Finding a crystal with a given refractive index among crystals that contain oxygen

Here the task was to find, among 13 crystals that contain oxygen, a crystal with a refractive index of 2.47 (tolerance 0.03). We worked through them one by one with r2SCAN+D3(BJ)-ATM calculations in the unnamed plane-wave code.

Here is the band gap for each candidate, as known from earlier calculations.

| candidate | structure | band gap (eV) |
|---|---|---|
| Si2SnO6 | C2 | 4.111 |
| BaTiO3 | R3m | 2.804 |
| LaAlO3 | R-3c | 4.378 |
| TiO2 | I4_1/amd | 2.524 |
| SiO2 | P3_221 | 6.666 |
| Ba2NbGaO6 | P4/mmm | 0.979 |
| Ba2ZrTiO6 | Fm-3m | 2.828 |
| TiO2 | rutile | 2.226 |
| BaTiO3 | Amm2 | 2.612 |
| TiSnO4 | I4_1md | 2.208 |
| BaZrO3 | cubic perovskite | 3.748 |
| AlAgO2 | P6_3/mmc | 1.924 |
| SrTiO3 | cubic perovskite | 2.276 |

Earlier results for crystals that contain oxygen showed that those with a larger band gap mostly had a lower refractive index. We used that to guide the choice.

The first candidate was SiO2, and its refractive index came out as 1.55.

That was too low, so the next crystal had a smaller band gap. It was TiO2 (rutile), with 2.226 eV, and it gave 2.64.

We drew a straight line through the last two points, which hit the target at a band gap of about 2.918 eV. The closest remaining candidate was Ba2ZrTiO6 (2.828 eV), and it came out at 2.26.

Joining the last two results with a straight line, we put the target at a band gap of roughly 2.495 eV. We took TiO2 (I4_1/amd), the closest one left at 2.524 eV, and got 2.45.

That matched 2.47, which made this the crystal we had been after.